At which pressure does the elastic constant C12 of InP (zinc blende) come to 67 GPa, within 1 GPa? This question is addressed by PBEsol calculations performed with Quantum ESPRESSO. No settings other than 0, 1, 2 and 3 GPa were included in the calculations.

At 0 GPa, the first run returns 53 GPa.

Because the first run, performed at the limiting setting, fell short of the target, the search is confined to one side, and 1 GPa is evaluated next, yielding 58 GPa.

A linear estimate from the two latest runs gives approximately 2.8 GPa. Running at the nearest available setting, 3 GPa, yields 67 GPa.

The target is reproduced within the tolerance, and the search terminates at this point.